**Finding the biaxial strain in the (111) plane that sets the volume per atom of Li2S (antifluorite)**

The task is to find the biaxial strain in the (111) plane at which Li2S (antifluorite) has a volume per atom of 14.51 Å³, within 0.06 Å³. Each trial is a PBEsol calculation in VASP. The settings at which a run can be made are -2.4, -1.2, 0, +1.2 and +2.4 %, and none besides.

At 0 % the calculation gives 15.07 Å³. It is known that stretching a crystal usually gives it more volume. With the present result too high, that points us towards -2.4 %, and the calculation there gives 14.51 Å³. That result is close enough to the target of 14.51 Å³, and the search ends after two runs.